# Search of crystals that contain lithium for a target band gap

Which of 11 crystals that contain lithium has a band gap of 4.91 eV within 0.20 eV? Candidates are calculated one at a time with HSE06@PBE in GPAW. Structures: relaxed in advance with r2SCAN, not with the method used for these values. For guidance, the already known mean atomic mass of the candidates is tabulated below.

```
candidate  structure  mean atomic mass (u)
KLiSn4I10       I422                   112
Li2CO3      P6_3/mmc                    12
LiAsO3           R-3                    26
LiAuH2S2          Pm                    45
LiH        rock salt                     4
Li3ClO         Pm-3m                    14
NaLiY2Se4         Cm                    65
LiInSe2       I4/mcm                    70
Li2WSnO6          R3                    41
LiF        rock salt                    13
LiTaTeO6        Imma                    46
```

Within crystals that contain lithium, earlier results link a higher mean atomic mass to a smaller band gap in most cases. The selection relies on this.

Candidate 1: LiTaTeO6. Result: 4.16 eV.

Since the value falls short of the target, Li2WSnO6 is chosen next for its lower mean atomic mass of 41 u. Result: 4.54 eV.

To raise the value, a crystal with a lower mean atomic mass is taken: LiAsO3, at 26 u. Its result is 5.78 eV.

After three runs, the search ends with no crystal found. On the evidence and the guiding rule, the required mean atomic mass lies between 26 u and 41 u, and no remaining candidate has a mean atomic mass in that range. The nearest value obtained was that of Li2WSnO6, 4.54 eV.